Progress report: biaxial strain in the (001) plane and the strain normal to the plane of Si5GeN8 (Pm)

My target is a strain normal to the plane of -0.840 % for Si5GeN8 (Pm), with a tolerance of 0.100 %. I vary the biaxial strain in the (001) plane and calculate each setting with PBE in Quantum ESPRESSO 7.5. Runs are possible only at -1.5, -0.75, +0.75 and +1.5 %, so the answer has to come from these settings.

I started at -0.75 %, which gives 0.539 %.

The value so far was too high. Since a crystal that is stretched in a plane usually gets thinner across it, I moved to +1.5 %, on the side this points to, and obtained -1.082 %.

The runs at -0.75 % and +1.5 % lie on either side of the target. At +0.75 %, between the two, I get -0.540 %.

I end this search without a setting that fits. The results for the neighbouring settings +0.75 % and +1.5 % lie on either side of -0.840 %, yet both fall outside the tolerance. I report +1.5 % as the closest, with -1.082 %, and note that a straight line between the two results would reach the target at about +1.17 %.